The thickness of a film with (110) faces required for a target ionisation energy in InAs (zinc blende)

A series of optB86b-vdW calculations with VASP was used to identify the thickness of a film with (110) faces at which the ionisation energy of InAs (zinc blende) comes to 4.944 eV, within 0.008 eV. These calculations were performed on structures relaxed earlier with r2SCAN. Calculations are available only at the following settings: 4.3, 8.6, 12.9 and 17.2 Å.

We began at 4.3 Å, which yields 5.198 eV. Since the initial calculation was performed at the extreme setting and already exceeded the target, the search could continue in one direction only. The setting 12.9 Å was examined next and yielded 4.966 eV. The value approached the target but did not reach it. A run further along, at 17.2 Å, gives 4.945 eV. The result is within the tolerance, so no further runs were required.

All of the calculations discussed in this section are listed below in the order of execution.

```
thickness (Å)	ionisation energy (eV)
4.3	5.198
12.9	4.966
17.2	4.945
```